Target mean nearest-neighbour distance search in crystals of space group P-6m2 that contain oxygen

This search goes through 12 crystals of space group P-6m2 that contain oxygen, calculating the mean nearest-neighbour distance of each in turn with r2SCAN in VASP, until one reaches 2.068 Å within 0.020 Å.

Each candidate's mean atomic mass is known in advance and listed below.

| candidate | mean atomic mass (u) |
|---|---|
| Ag2GePbO4 | 69.9 |
| In2CuGeO6 | 46.2 |
| KCdHCO3 | 30.4 |
| ZrSiO4 | 30.6 |
| Sc2ZnGeO6 | 32.4 |
| BaSrMn2O6 | 43.1 |
| HfGeO4 | 52.5 |
| Y2Te2O | 89.8 |
| AlGaAg2O4 | 47.1 |
| CsCdHCO3 | 43.8 |
| LiO | 11.5 |
| RbCdHCO3 | 37.0 |

The choice is guided by earlier results for crystals of space group P-6m2 that contain oxygen: where the mean atomic mass is higher, the mean nearest-neighbour distance is mostly larger too.

1. A first calculation, for ZrSiO4, returns 1.700 Å.
2. That is too low, so a crystal with a higher mean atomic mass is next: AlGaAg2O4, whose mean atomic mass is 47.1 u. It gives 1.995 Å.
3. Drawing a straight line through the last two points suggests a mean atomic mass of roughly 51.2 u, so HfGeO4 (52.5 u) is next. It gives 1.779 Å.
4. Against expectation, HfGeO4 lands further from the target. Clearly mean atomic mass alone does not decide, and the search continues. With the value too low, Ag2GePbO4 is tried next for its higher mean atomic mass of 69.9 u. Result: 2.080 Å.

The search ends here, after four runs: this crystal meets the target, 2.068 Å.